CdTe (wurtzite): vary biaxial strain in the (0001) plane until the volume per atom is 35.38 Å³ (tolerance 0.07 Å³). Calculated with Stillinger-Weber using LAMMPS. Runs are available only at 0, +1, +2 and +3 %.

The first calculation, at 0 %, gives 34.43 Å³.

Because stretching a crystal usually gives it more volume, a value that is too low calls for a step toward +2 %. Run at +2 %: 35.36 Å³.

That meets the tolerance. No further runs needed.